**Finding the pressure that gives AlMoN2 (P-3m1) a chosen Fermi velocity**

We searched for the pressure that gave AlMoN2 (P-3m1) a Fermi velocity of 6.580 ×10⁵ m/s, within 0.006 ×10⁵ m/s. The calculations used PBE in FLEUR. We did not relax the structures here. That had been done earlier with PBEsol. We could run the calculations at 0, 1.5, 3 and 6 GPa and at no other settings.

The first run was at 0 GPa. It gave 6.524 ×10⁵ m/s. The first run sat at the edge of the available settings, and its value came out too low. That left one side to search. 1.5 GPa came next and gave 6.553 ×10⁵ m/s. A linear estimate put the target at about 2.9 GPa. The next run used 3 GPa, the nearest setting. Result: 6.582 ×10⁵ m/s. That fell within the tolerance. No further run was needed.